Find, among 11 films with (100) faces, one with an ionisation energy of 6.482 eV within 0.080 eV. Each candidate is calculated in turn with optB88-vdW in CP2K 2026.2. The geometries come from an earlier relaxation with another method, PBEsol.

Below, band gap for each candidate, taken from earlier calculations.

| candidate | crystal structure | film | band gap (eV) |
|---|---|---|---|
| Al2InP3(100) | I-4m2 | 7.9 Å | 1.36 |
| Sr2ZnAsP(100) | Cmc2_1 | 8.4 Å | 0.51 |
| ZnCd4Se3S2(100) | Imm2 | 4.2 Å | 2.16 |
| Li2SnO3(100) | Cmc2_1 | 10.1 Å | 2.56 |
| Si2Ge(100) | C2/m | 17.5 Å, H-capped | 0.90 |
| ZrTiO4(100) | Pmn2_1 | 5.8 Å | 4.13 |
| Zn5TeSe2S2(100) | Imm2 | 4.0 Å | 1.77 |
| Ga3SbAs2(100) | Imm2 | 8.2 Å | 0.87 |
| Hf3S2O4(100) | – | 8 Å, S at the surface | 1.61 |
| Hf3Se2O4(100) | – | 8 Å, Se at the surface | 0.86 |
| In5SbP4(100) | I-4m2 | 8.5 Å | 0.69 |

Use the trend found earlier for films with (100) faces: a larger band gap mostly means a higher ionisation energy. First, Ga3SbAs2(100). Its ionisation energy comes out as 4.815 eV. Since the value is too low, Li2SnO3(100) follows, its band gap being larger at 2.56 eV. It yields 6.444 eV. This is the one looked for. It agrees with 6.482 eV within the tolerance.